We look for a density of 10.40 g/cm³, within 0.30 g/cm³, among 10 crystals of two elements. The candidates are calculated one after the other with PET-OMAD-S, run in UPET 0.3.1.

The mean atomic mass is already known for every candidate. It is listed below.

```
candidate   structure  mean atomic mass (u)
Cu6Pt            R-3m                  82.3
CdAg        CsCl type                 110.1
Cu3Rh      Cu3Au type                  73.4
PdPt         I4_1/amd                 150.8
Ti5Nb           P-62m                  55.4
MgNb3           Fm-3m                  75.8
Sr5Bi3       P6_3/mcm                 133.1
Al7Co            P2/m                  31.0
Ni2Ge        P6_3/mmc                  63.3
AlAs             Cmcm                  51.0
```

A trend from earlier results guides the choice. Among crystals of two elements, those whose mean atomic mass is higher mostly have a density that is higher.

We start the search with Al7Co and obtain 3.48 g/cm³. We are below the target, so the next crystal should have a higher mean atomic mass. CdAg fits, with 110.1 u, and gives 10.10 g/cm³. This crystal meets the target of 10.40 g/cm³. The search took two runs.